Finding the pressure that gives LuH2 (fluorite) a chosen Drude plasma energy

At what pressure does the Drude plasma energy of LuH2 (fluorite) reach 5.133 eV, to within 0.009 eV? We answer this with calculations using LDA in VASP 6.6.1. We can carry out runs at 0, 2, 4 and 8 GPa and at no other settings.

We begin at 8 GPa and obtain 5.321 eV.

Starting at an end of the range gave a value that was too high. That leaves a single direction to search in, and the next choice is 2 GPa. It yields 5.187 eV.

By a straight-line estimate from the two latest runs, we need about -0.4 GPa. The closest setting is 0 GPa, which gives 5.136 eV.

This meets the tolerance, and no further runs are needed.